Using MACE 0.3.16 at the MACE-MPA-0 level, we calculate the density of 11 crystals that contain nickel one at a time until a value of 7.99 g/cm³, within 0.20 g/cm³, is found.

Known values of the mean atomic mass for all candidates are summarised as follows.

| candidate | mean atomic mass (u) |
|---|---|
| FeCo2Ni4Pt (P-4m2) | 75.45 |
| Co2NiCu3Ir2 (P1) | 93.95 |
| Ti3Ni5 (Amm2) | 54.63 |
| Ni4SiGe (C2/m) | 55.91 |
| NiAs (NiAs type) | 66.81 |
| Ni3IrSi8 (R-3m) | 49.41 |
| Co4Ni (C2/m) | 58.89 |
| CoNi3 (P6_3/mmc) | 58.75 |
| CoNi3PtGe (P3m1) | 83.79 |
| GaNi2As (Pmc2_1) | 65.51 |
| VNiPt (P4/nmm) | 101.57 |

Among crystals that contain nickel, previous calculations show that a higher mean atomic mass generally accompanies a higher density. The selection is informed by this correlation.

Ti3Ni5 is calculated first and gives 7.19 g/cm³. The result is below the target, so CoNi3, with a higher mean atomic mass of 58.75 u, is calculated next and gives 8.93 g/cm³. The last two results, joined by a straight line, point to a mean atomic mass of about 56.52 u. Among the candidates left, Ni4SiGe is nearest, with 55.91 u, and gives 8.12 g/cm³. Agreement with 7.99 g/cm³ is achieved within the tolerance, identifying this crystal as the one sought.